**A target minimum direct gap among crystals of three elements**

Using vdW-DF-C09 in SIESTA, we go through 11 crystals of three elements one at a time, looking for a minimum direct gap of 6.3 eV within 0.1 eV. The geometries come from an earlier relaxation with r2SCAN.

Here are the candidates with their known mean atomic mass:

| candidate | structure | mean atomic mass (u) |
|---|---|---|
| La2TiO5 | Pnma | 51 |
| K3SiF7 | P4/mbm | 25 |
| Y2HfO5 | Cmcm | 55 |
| Rb2Pd3Se4 | Fddd | 90 |
| K2PtC2 | P-3m1 | 59 |
| MgZnO2 | Pmmn | 30 |
| HfSn3O8 | Pmmm | 55 |
| V2ZnO6 | C2/m | 29 |
| MgZnSe2 | P3m1 | 62 |
| Zr3HfO8 | Pmmm | 48 |
| Cd3Se2S | Cm | 88 |

For crystals of three elements, earlier results suggest a simple rule: a higher mean atomic mass mostly means a smaller minimum direct gap. We follow it here.

First up is Rb2Pd3Se4, with a minimum direct gap of 1.0 eV. That is too low, so next we take a crystal with a lower mean atomic mass: K3SiF7, whose mean atomic mass is 25 u. It gives 6.3 eV. That is within the tolerance, so the search is over.